### Finding the strain along [11-20] under uniaxial stress that gives ZrSe2 (CdI2 type) a chosen uniaxial stress

Which strain along [11-20] under uniaxial stress gives ZrSe2 (CdI2 type) a uniaxial stress of 1.6 GPa? A deviation of up to 0.2 GPa is accepted. The uniaxial stress is calculated with PBE+D3(BJ) in GPAW 26.7.0. Only -1.6, -0.8, +0.8 and +1.6 % are open to calculation.

Start at -0.8 %. This gives -0.9 GPa. So far the result is too low. We know that more stretching needs more tensile stress. That points to +1.6 %, which gives 1.6 GPa. This meets the target, 1.6 GPa, within the tolerance. The search took two runs.